To find which of 12 crystals of space group R3m reaches an isotopically pure lattice thermal conductivity at 300 K of 16.5 W/(m K) within 0.9 W/(m K), we ran PBEsol calculations in the unnamed code, one candidate at a time. Earlier calculations had given the Debye temperature for every candidate, as shown in the following table.

```
candidate	elastic Debye temperature (K)
Zn5Cd2Te6S	205
Zn5TeSeS3	298
Ge11Pb3	234
Hg5Te4Se	137
Ga3In2N5	476
AlGa3InAs5	312
In5SbAs3P	230
Al3GaInAs5	331
AlGaIn2Sb4	221
Ga5SbAs3P	318
Al7Sb6As	291
CuGeAsSe	269
```

For crystals of space group R3m, earlier results indicated that the isotopically pure lattice thermal conductivity at 300 K is mostly higher where the Debye temperature is higher. The choice was guided by this.

1. The first candidate was AlGaIn2Sb4, and its isotopically pure lattice thermal conductivity at 300 K came out as 11.0 W/(m K).
2. Since the result was too low, we chose CuGeAsSe, with a higher Debye temperature (269 K). Its result was 14.5 W/(m K).
3. Joining the last two results by a straight line gave a Debye temperature of about 296 K. We took Zn5TeSeS3, the nearest remaining candidate at 298 K, and got 9.4 W/(m K).
4. The result of Zn5TeSeS3 moved away from the target despite its Debye temperature, so the rule of thumb did not hold here. We continued. Since the result was too low, we chose Al3GaInAs5, with a higher Debye temperature (331 K). Its result was 18.8 W/(m K).
5. A linear estimate gave about 323 K for the Debye temperature. The closest candidate left was Ga5SbAs3P, with 318 K, and it came out at 19.3 W/(m K).
6. Ga5SbAs3P did not follow the rule of thumb: its result lay further from the target. The Debye temperature was not all that mattered, so we kept going. Since the result was too high, we chose AlGa3InAs5, with a lower Debye temperature (312 K). Its result was 16.9 W/(m K).

That matched the target of 16.5 W/(m K), and no further crystals were checked.